## Screening crystals of space group C2/m for a crystal with a given band gap

Using WC in GPAW, we calculate the band gap of 9 crystals of space group C2/m one by one until a value of 1.22 eV, within 0.05 eV, turns up. The geometries were taken from an earlier relaxation with PBE+D3(BJ). For each candidate, the mean atomic mass is known in advance:

```
candidate,mean atomic mass (u)
Sc2Bi2As3Br3,97.23
GaCuBr4,75.48
Sc2Bi2As3I3,111.33
NbS2Cl2,45.59
VCl2,40.61
ScCuBr4,71.35
AlCuBr4,68.36
InCuBr4,83.00
Mg2ZnCl6,36.30
```

For crystals of space group C2/m, earlier results show that the band gap is mostly smaller where the mean atomic mass is higher. We let this guide the search. We start with InCuBr4. Its band gap comes out as 0.31 eV. Because the result is too low, AlCuBr4 is calculated next. Its mean atomic mass of 68.36 u is lower, and it yields 1.19 eV. The value is within the tolerance, so the search ends with this crystal after two runs.